Among 11 crystals of space group P3m1, which one has a volume per atom of 32.26 Å³, within 0.80 Å³? I find out with r2SCAN+rVV10 calculations in the unnamed plane-wave code, one crystal at a time. Below is the mean atomic mass of all candidates, known before the search.

| candidate | mean atomic mass (u) |
|---|---|
| VW3Te4Se4 | 119.1 |
| Sc4In2Sb3N3 | 68.1 |
| GaAlP2 | 39.7 |
| GaInSb2 | 107.0 |
| In3NiCu | 93.3 |
| GeSeS | 61.2 |
| GeBiSb3Te7 | 128.3 |
| AlGa3In2Sb6 | 99.7 |
| HfNbV2N4 | 53.7 |
| YScInN3 | 48.5 |
| MgZnS2 | 38.5 |

To pick candidates, I rely on what earlier results show for crystals of space group P3m1: those with a higher mean atomic mass mostly have a larger volume per atom.

1. I start with GaAlP2. The calculation gives 20.29 Å³.
2. Too low. The next candidate should have a higher mean atomic mass, so I pick In3NiCu (93.3 u), which gives 17.99 Å³.
3. The result for In3NiCu moved away from the target, against the rule of thumb, so mean atomic mass is not all that counts. I continue the search. Since the value is too low, I move to GeBiSb3Te7, whose mean atomic mass is higher at 128.3 u. The result is 32.11 Å³.

It matches the target of 32.26 Å³ within the tolerance, so this is the crystal I was looking for.